At which biaxial strain in the (0001) plane does the volume per atom of SiO2 (P3_121) reach 12.61 Å³, within 0.06 Å³? This section answers the question with non-SCC DFTB calculations in DFTB+. Calculations are available only at -2.4, -1.2, 0, +1.2 and +2.4 %.

The search starts at 0 %, where the result is 12.30 Å³.

It is known that stretching a crystal usually gives it more volume. Given a result that is too low, the search continued with +1.2 %, which gave 12.59 Å³. This satisfies the tolerance around the target 12.61 Å³, and the search concludes after two runs.